My question here is simple: what biaxial strain in the (001) plane brings the maximum atomic spin moment of MnGa2Hg2 (Fmmm) to 1.56 μB, give or take 0.02 μB? To find out, I ran PBE calculations in SIESTA. Before these calculations, I had relaxed the crystal structures with PBEsol. The settings available to me were limited to -3.6, -2.4, -1.2 and 0 %.

At 0 %, the result is 1.67 μB. At the edge of the available range, the first setting gives a value above the target. The search is thus restricted to one side. Setting −2.4 % is tried next and yields 1.44 μB. Drawing a straight line through the last two results, I expect the target near −1.1 %. I ran the closest available setting, −1.2 %, and got 1.57 μB. That result lies within the tolerance, so three runs were all it took.